At which pressure does the lattice parameter c of Si (Cmcm) come to 12.4694 Å? The tolerance is 0.0200 Å. To answer this, I ran PET-MAD-S 1.6 calculations in UPET. The calculations can only be done at 0, 2, 4, 6 and 8 GPa.

I started at 0 GPa. This gives 12.7411 Å. So far the result is too high. Since pressure usually shortens the lattice parameters, the next setting should be 2 GPa. The run with 2 GPa gives 12.6249 Å. A straight line through the last two runs reaches the target at about 4.7 GPa. The nearest available setting is 4 GPa. It gives 12.5202 Å. The last change helped, but the target is still not met. The next setting, 8 GPa, goes further in the same direction. It gives 12.3230 Å. The target is bracketed by the runs at 4 GPa and 8 GPa. A run in between, at 6 GPa, gives 12.4197 Å. The target of 12.4694 Å cannot be met with the available settings. It lies between the results of the neighbours 4 GPa and 6 GPa. Both results are outside the tolerance. The nearest is 6 GPa, at 12.4197 Å. The target would be reached at about 5.0 GPa on a straight line between them.